## Strain along [001] under uniaxial stress as a handle on the volume per atom of RuAsP (Pmn2_1)

For RuAsP (Pmn2_1), the task is to tune the strain along [001] under uniaxial stress until the volume per atom is 15.791 Å³ to within 0.010 Å³. The calculations were done with PBE in GPAW. Runs are limited to -2.25, -1.5, -0.75 and 0 %, and no other settings are available.

The first run, at 0 %, gives 15.935 Å³. The current value is too high, and stretching a crystal usually gives it more volume. That makes -0.75 % the sensible next step. It gave 15.863 Å³. A straight line through the last two runs hits the target at about -1.50 %. The nearest setting available is -1.5 %, which gives 15.787 Å³. That sits within the tolerance of the target, so no further runs are needed. Total: three runs.